**Finding the biaxial strain in the (110) plane that gives SiC (zinc blende) a target longitudinal speed of sound**

For SiC (zinc blende), the longitudinal speed of sound should come to 11.960 km/s, within 0.020 km/s. Calculations with PBEsol in Quantum ESPRESSO determine the biaxial strain in the (110) plane needed. Calculations are available only at the following settings: 0, +1, +2 and +3 %.

A first calculation at 0 % yields 12.098 km/s. Starting at an extreme setting gave a value above the target. The remaining candidates therefore all lie on one side, and +2 % is tried next. The result is 11.796 km/s. The last two runs, joined by a straight line, point to about +0.9 %. The run at +1 %, the nearest setting, gives 11.953 km/s. This meets the target: at +1 % the value is 11.953 km/s, after three runs.